We look for a band gap of 4.64 eV, within 0.09 eV, among 10 crystals that contain silicon. The candidates are calculated one after the other with PBEsol, run in the unnamed code. Earlier calculations provide a useful starting point. The table lists the formation energy of every candidate.

```
candidate            formation energy (eV/atom)
ZrSi4GeN8 (C2/m)                        −0.8064
Cu4SiGeO8 (I-4)                         −1.1449
Be2SiSnP4 (I-4)                         −0.2977
SiGe3O8 (C2/m)                          −1.9919
CdCu2SiSe2S2 (Fmm2)                     −0.4534
Ru3MoSi4 (P-6m2)                        −0.5179
TiMoSi (Fmmm)                           −0.6058
ZrSi3O8 (P3m1)                          −2.8771
AgIrSi2 (Pmn2_1)                        −0.1903
ZnAu2SiSe4 (I-4)                        −0.2217
```

Among crystals that contain silicon, a higher formation energy has mostly gone with a smaller band gap in earlier results. This helps us decide which candidate to try. The first candidate is Ru3MoSi4, which gives 0.00 eV. Too low. To bring the value up, we move to a lower formation energy. The next candidate is SiGe3O8 with −1.9919 eV/atom, and it gives 2.25 eV. We are below the target, so the next crystal should have a lower formation energy. ZrSi3O8 fits, with −2.8771 eV/atom, and gives 4.65 eV. The result lies within the tolerance, so we have found the crystal we wanted after three runs.